Search over strain along [001] under uniaxial stress for a target band gap of YIn2Cu3O6 (C2/m)

For YIn2Cu3O6 (C2/m), the question was at which strain along [001] under uniaxial stress its band gap would equal 1.04 eV, within 0.01 eV. It was answered with PBEsol calculations run in Quantum ESPRESSO. The settings open to the runs were limited to -1.2, 0, +1.2 and +2.4 %.

The search began at 0 %, which gave 1.07 eV.

The value was above the target. With only one run the direction was unknown, so a second run followed at −1.2 %, giving 1.10 eV.

A straight line through the last two runs reached the target at about +1.2 %. The nearest available setting was +1.2 %, which gave 1.04 eV.

Since this lay within the tolerance, the search was complete.